## Matching the electron affinity of Na2SO4 (Fddd) to a target value through the thickness of a film with (001) faces

The thickness of a film with (001) faces at which the electron affinity of Na2SO4 (Fddd) reaches 2.38 eV, within 0.01 eV, is sought by calculations with PBE in GPAW. Calculations are available for 6.2, 9.4, 12.5 and 15.6 Å only.

The first calculation, at 9.4 Å, results in 2.27 eV. As the result is too low and its dependence on the setting is not yet known, 6.2 Å is tried as a second point. It yields 2.38 eV. This is within the tolerance, and the search is ended.